Task: find the pressure at which the minimum direct gap of Ba2ZrTiO6 (P4/mmm) reaches 3.95 eV, within 0.01 eV. Each trial is a GLLB-SC calculation in GPAW. The crystal structures were relaxed beforehand with PBE, a different method from the one used for these values. For this exercise, the available settings are limited to 0, 2.5, 5 and 10 GPa.

The search begins at 0 GPa, which gives 3.86 eV.

Since the starting setting was an extreme one and its result came out too low, the search can only move in one direction. Trying 2.5 GPa gives 3.91 eV.

Taking a straight line through the last two points, the target falls at about 4.5 GPa. Running at the nearest setting, 5 GPa, gives 3.95 eV.

That is close enough to 3.95 eV to lie within the tolerance, so the search stops after three runs.

Below, each run appears in the order it was made.

| pressure (GPa) | minimum direct gap (eV) |
|---|---|
| 0 | 3.86 |
| 2.5 | 3.91 |
| 5 | 3.95 |